### Finding a crystal with a target band gap among crystals of space group I-42m

Our target is a band gap of 1.56 eV, with a tolerance of 0.07 eV, somewhere among 10 crystals of space group I-42m. We calculate the candidates one by one with r2SCAN+D3(BJ) in GPAW 26.7.0. Earlier calculations have already provided the mean nearest-neighbour distance of these candidates. They are listed here.

| candidate | mean nearest-neighbour distance (Å) |
|---|---|
| AlCd2AgSe4 | 2.485 |
| LiAlCd2Se4 | 2.473 |
| Al4SbAs3 | 2.477 |
| CdAu2SiTe4 | 2.625 |
| ZnGa2S4 | 2.298 |
| Si3GeS8 | 2.155 |
| ZnBe3O4 | 1.696 |
| CdCu2SiTe4 | 2.579 |
| Al4As3P | 2.403 |
| AlCd2AuSe4 | 2.483 |

Earlier results for crystals of space group I-42m show that those with a larger mean nearest-neighbour distance mostly have a smaller band gap. This guides which candidate to try next. We start with Al4As3P, which gives 1.70 eV. That is too high, so the next candidate has a larger mean nearest-neighbour distance: LiAlCd2Se4, with 2.473 Å. It gives 2.25 eV. With LiAlCd2Se4, the value moved away from the target instead of toward it. The mean nearest-neighbour distance alone does not decide the outcome, and we continue. Since the value is too high, we pick CdCu2SiTe4, whose mean nearest-neighbour distance is larger at 2.579 Å. The calculation gives 0.78 eV. Drawing a straight line through the last two results, we expect the target near a mean nearest-neighbour distance of 2.523 Å. The closest remaining candidate is AlCd2AgSe4 at 2.485 Å, which gives 1.32 eV. A linear estimate based on the last two results points to a mean nearest-neighbour distance of about 2.443 Å. The nearest candidate still available is Al4SbAs3, with 2.477 Å. It gives 1.51 eV. That settles it after five runs: this crystal is the one we were looking for.